Question: at which share of Pd replaced by Pt does the lattice parameter a of Pd2SiGe (Pmn2_1) reach 3.534 Å, within 0.009 Å? Calculations with PBEsol in VASP 6.6.1 answer it. Runs are available only at 0, 25, 50, 75 and 100 %.

At 100 %, the first run gives 3.631 Å. Since the first value was too high and came from an end setting, the search can only move one way. It moves to 75 %, which gives 3.598 Å. A straight line through the two latest runs meets the target at about 27 %. At 25 %, the nearest setting, the run gives 3.535 Å. That is close enough to 3.534 Å. Search done after three runs.